The question was at which biaxial strain in the (0001) plane the mean nearest-neighbour distance of Cd2TeSe (P3m1) reaches 2.689 Å, to within 0.001 Å. I've tried to answer it with PBEsol calculations in GPAW. The set-up only allows runs at -1.6, -0.8, 0, +0.8 and +1.6 %, so I can't check any intermediate values.

Starting at 0 %, I obtained 2.675 Å. Because stretching a crystal usually moves its atoms apart, a value that is too low tells you which side of the range to search. I therefore went to +0.8 % and got 2.682 Å. A straight line through the last two runs reaches the target at about +1.60 %. The nearest available setting is +1.6 %, which gave 2.689 Å. That falls within the tolerance, so no further runs were needed.